Among 9 films with (001) faces that contain silicon, we looked for a work function of 4.083 eV, within 0.030 eV. The work function was computed with PBEsol in VASP for one candidate at a time.

The candidates and their mean nearest-neighbour distance, taken from earlier calculations, are given below.

\begin{tabular}{lrrr}
\hline
candidate & crystal structure & film & mean nearest-neighbour distance (Å) \\
\hline
NbIrSi(001) & Pnma & 14.5 Å & 2.48 \\
Ni2SiGe(001) & P2\_1/m & 11.3 Å & 2.29 \\
FeCo3Si4(001) & – & 9 Å, Fe at the surface & 2.29 \\
NiPdSi2(001) & P2\_1/m & 11.7 Å & 2.31 \\
Fe2Si(001) & I4/mmm & 13.2 Å & 2.36 \\
CoPtSi2(001) & P2\_1 & 4.7 Å & 2.33 \\
TiSiGe(001) & P2/c & 4.2 Å & 2.48 \\
TiNbSi4(001) & – & 8 Å, Nb at the surface & 2.53 \\
ZrSi(001) & Cmcm & 9.4 Å & 2.56 \\
\hline
\end{tabular}

We guided the choice by a trend seen in earlier results for films with (001) faces that contain silicon. Those with a larger mean nearest-neighbour distance mostly show a smaller work function. We began with Ni2SiGe(001), which gives 4.485 eV. The value is too high. The next candidate, CoPtSi2(001), has a larger mean nearest-neighbour distance of 2.33 Å and gives 4.986 eV. For CoPtSi2(001), the value went the wrong way. The mean nearest-neighbour distance alone does not decide the result. To lower the result, we chose TiNbSi4(001), whose mean nearest-neighbour distance is larger (2.53 Å). This gives 4.070 eV. This crystal meets the target of 4.083 eV, and the search ends.